## Finding the share of La replaced by Y that gives La (fcc) a target lattice parameter a

The task is to find the share of La replaced by Y at which La (fcc) has a lattice parameter a of 5.03 Å, within 0.01 Å. Calculations with PBEsol in VASP 6.6.1 provide the answer. You can run the calculation only at 0, 25, 75 and 100 %.

The first run, at 100 %, gives 4.97 Å.
Since the first run sits at an end of the available range and falls short of the target, the search continues on the one side that is left. The next run uses 25 % and gives 5.11 Å.
A linear estimate from the last two runs points to about 68 %. You take the closest setting, 75 %, and get 5.03 Å.
The value is within the tolerance, and the search ends after three runs.